At which biaxial strain in the (0001) plane does the in-plane stress of TaW2N3 (P-6m2) reach 13.178 GPa, within 1.000 GPa? We answer this with LDA calculations in VASP. Calculations are available only at -2, -1, +1 and +2 %.

We begin at −1 % and obtain −7.536 GPa. Because more stretching needs more tensile stress, a value that is too low points to +1 %. It gives 6.912 GPa. A straight line through the last two runs reaches the target at about +1.9 %. The nearest available setting, +2 %, gives 13.202 GPa. This is within tolerance, and the search ends.